## Selection by mean nearest-neighbour distance from crystals that contain selenium

Target: mean nearest-neighbour distance of 2.53 Å (tolerance 0.02 Å). Candidates: 13 crystals that contain selenium. Method: LDA, GPAW, one candidate per run.

The following table lists the known mean atomic mass of each candidate.

```
candidate   structure  mean atomic mass (u)
MgPb2Se3        P-3m1                112.60
Mg2AlCuSe4      I-42m                 56.88
MgPb3Se4        Pm-3m                120.22
Cd2TeSe            Cm                107.85
K2PtSeS          Pmmm                 76.86
MgGeSe3           R-3                 66.77
WMoTeSe3         P3m1                107.38
ReSeS           P-6m2                 99.08
BeCdHgSe3        P3m1                 93.15
HgSe         wurtzite                139.78
PdPtSe2S2      P2_1/c                 87.26
BiSbSe3           R3m                113.53
TaPbSe2         P-6m2                136.52
```

In earlier results for crystals that contain selenium, mean atomic mass and mean nearest-neighbour distance mostly rise together: a higher mean atomic mass means a larger mean nearest-neighbour distance. This informs which candidate is tried. The search starts with Mg2AlCuSe4, which gives 2.43 Å. The value is too low. MgGeSe3, whose mean atomic mass is higher at 66.77 u, is calculated next and gives 2.54 Å. The result matches 2.53 Å, so this crystal is the one sought. The search ends after two runs.